One candidate at a time, the density is calculated with PBEsol in VASP 6.6.1 until one of 8 crystals that contain cobalt gives 9.527 g/cm³ within 0.100 g/cm³.

Known in advance for all candidates: the mean atomic mass.

```
candidate,structure,mean atomic mass (u)
Fe2CoPd,P3m1,69.26
CoNi3Si4,Pmc2_1,43.42
LiCo2O4,Imma,26.97
Co2NiPtSi4,Pmm2,60.50
AlCo6P4,P-6m2,45.86
CoPtW6,Pm-3,169.63
Ti2NbCo8Cu,Pmm2,60.30
Co2Ni2AsP3,Pmm2,50.39
```

The choice of candidate relies on earlier results for crystals that contain cobalt, in which a higher mean atomic mass mostly came with a higher density.

First candidate: Ti2NbCo8Cu, with a density of 8.654 g/cm³. A higher mean atomic mass should raise the result. Candidate Fe2CoPd (69.26 u) gives 9.461 g/cm³. That matches the target within tolerance. The search ends with this crystal.